I ran SevenNet-0 in SevenNet to find the biaxial strain in the (0001) plane at which CdS (wurtzite) reaches a mean nearest-neighbour distance of 2.5846 Å. The tolerance was 0.0010 Å. I can only run it at -0.75, 0, +0.75 and +1.5 %.

The first run, at +1.5 %, gives 2.5876 Å. The current value is too high. The relevant fact here is that stretching a crystal usually moves its atoms apart. Following it, the next setting is 0 %. That run gives 2.5733 Å. Since the target falls between 0 % and +1.5 %, I tried +0.75 %. That gives 2.5812 Å. No setting meets the tolerance. +0.75 % and +1.5 % are neighbours, and the target of 2.5846 Å falls between their results. Both miss it by too much. The nearest is +1.5 % at 2.5876 Å. Interpolating linearly, the target would be reached near +1.15 %.